Using PET-MAD-S 1.6 in UPET, I calculate the formation energy of 9 crystals that contain yttrium one by one until one comes to -0.2811 eV/atom, within 0.0400 eV/atom. Below is the mean atomic mass of all candidates, known before the search.

\begin{tabular}{lrr}
\hline
candidate & structure & mean atomic mass (u) \\
\hline
YAl4BN6 & P3m1 & 24 \\
Y2Sc4AlGaN8 & P1 & 35 \\
Y3AlP4 & Pm-3m & 52 \\
Y3Ag3Si2Pb & P-6 & 95 \\
YPb2 & P6/mmm & 168 \\
YGa2InN4 & P2/m & 50 \\
YGaIn4N6 & Cm & 58 \\
YAl4GaN6 & Cm & 29 \\
YNbSi2 & Pmn2\_1 & 59 \\
\hline
\end{tabular}

I choose the candidates using a trend from earlier results: among crystals that contain yttrium, the formation energy is mostly higher where the mean atomic mass is higher.

1. The first candidate is Y3AlP4, and its formation energy comes out as -1.3809 eV/atom.
2. The result is below the target. I therefore choose YPb2, with a higher mean atomic mass of 168 u, and get -0.2976 eV/atom.

This is the crystal I was after, which ends the search.